The maximum zone-centre phonon frequency without LO shift of crystals that contain phosphorus: a targeted search

Calculations with PBEsol in VASP are used to identify which of 11 crystals that contain phosphorus has a maximum zone-centre phonon frequency without LO shift of 1043.9 cm⁻¹, within 30.0 cm⁻¹. The candidates are treated one at a time. Values of the volume per atom, known from earlier calculations, are tabulated below for all candidates.

| candidate | structure | volume per atom (Å³) |
|---|---|---|
| Al3SbAsP | Cm | 24.0 |
| In3AgP2Te2 | P-4m2 | 29.0 |
| YInP2 | P4/mmm | 21.7 |
| Al2InSbP2 | Imm2 | 24.5 |
| B3PN2 | I-4m2 | 7.6 |
| TaNbAsP | Imm2 | 16.3 |
| Al2GaSb2P | Cm | 25.8 |
| Al2GaP3 | Imm2 | 20.4 |
| MgGePN | P3m1 | 16.7 |
| Li2PNO2 | Cmc2_1 | 9.6 |
| AlIn3AsP3 | P3m1 | 24.7 |

Earlier results for crystals that contain phosphorus show that those with a larger volume per atom mostly have a lower maximum zone-centre phonon frequency without LO shift. This guides the choice of candidates. The first crystal calculated is TaNbAsP, with the result 382.9 cm⁻¹. With the value too low, B3PN2 is chosen next for its smaller volume per atom of 7.6 Å³. Its result is 1034.5 cm⁻¹. Having reached the target after two runs, the search ends with this crystal.